# Determination of the strain along [010] under uniaxial stress that gives CsAlTeSe (Fmmm) a specified band gap

This memo describes a search for the strain along [010] under uniaxial stress at which CsAlTeSe (Fmmm) has a band gap of 2.099 eV, with a tolerance of 0.008 eV. The calculations use PBE in GPAW. Calculations are available only at the following settings: -1.5, 0, +1.5 and +3 %.

The starting point is 0 %. The result there is 2.158 eV.

This is above the target. As a single run does not show in which direction to move, a second run is made at +1.5 %. It gives 2.210 eV.

From a straight line through the previous two points, the target should be reached at roughly −1.7 %. The next run, at −1.5 %, gives 2.101 eV.

This satisfies the tolerance, and the search is concluded.

The following table records all runs described above, in chronological order.

```json
[
  {"strain (%)": 0, "band gap (eV)": 2.158},
  {"strain (%)": 1.5, "band gap (eV)": 2.210},
  {"strain (%)": -1.5, "band gap (eV)": 2.101}
]
```